Which of 8 crystals of space group Aem2 that contain germanium has a formation energy of -0.2973 eV/atom, within 0.0200 eV/atom? I worked through them one at a time with PBEsol calculations in VASP. I collected the volume per atom of the candidates from earlier calculations in this table:

| candidate | volume per atom (Å³) |
|---|---|
| ZnCu2GeTe4 | 26.8 |
| CdCu2GeS4 | 19.4 |
| ZnCu2GeS4 | 18.2 |
| Cd2GeSnP4 | 23.7 |
| CdGeAs2 | 25.2 |
| Ti2Si3Ge | 14.4 |
| Cd2GeSnAs4 | 26.7 |
| Mo2Si3Ge | 13.7 |

I chose the next candidate using a trend from earlier results: for crystals of space group Aem2 that contain germanium, a larger volume per atom mostly means a higher formation energy. First I calculated Mo2Si3Ge and got -0.4933 eV/atom. To bring the value up, CdCu2GeS4 is chosen for its larger volume per atom (19.4 Å³). Result: -0.4181 eV/atom. The value is too low, so Cd2GeSnP4 is tried next for its larger volume per atom of 23.7 Å³. It gives -0.0563 eV/atom. After three runs, I have to stop here without a match. Going by the results so far and the rule I used to choose candidates, the crystal I'm after should have a volume per atom between 19.4 Å³ and 23.7 Å³, but none of the candidates I haven't tried yet falls in that range. The closest I got was -0.4181 eV/atom for CdCu2GeS4.